The question is which of 9 crystals that contain tin has a band gap of 3.814 eV, within 0.100 eV. I calculated the band gap with rSCAN in GPAW, one candidate at a time. For the geometries, I used structures that had already been relaxed with PBE, a different method.

Known mean atomic mass for all candidates:

| candidate | structure | mean atomic mass (u) |
|---|---|---|
| Si3Sn | R3m | 50.74 |
| KScSn2O6 | Pmm2 | 41.75 |
| CuAuSi4Sn4 | C2 | 84.77 |
| Ag2SnCl6 | P4/mnc | 60.79 |
| ZnIn4SnN6 | Cm | 60.62 |
| WSnO5 | I4mm | 54.65 |
| Ge7Sn | P3m1 | 78.39 |
| Si2SnO6 | C2 | 30.10 |
| Tl2SnPbICl5 | Pmmm | 103.88 |

The earlier results for crystals that contain tin point to a trend: a higher mean atomic mass mostly goes along with a smaller band gap. That's what guides the choice here.

Starting with Ge7Sn, the calculated band gap is 0.000 eV.

The value falls short, so the search moves to a lower mean atomic mass. Si2SnO6, with 30.10 u, comes out at 3.852 eV.

It's within the tolerance, so this is the one. Total: two runs.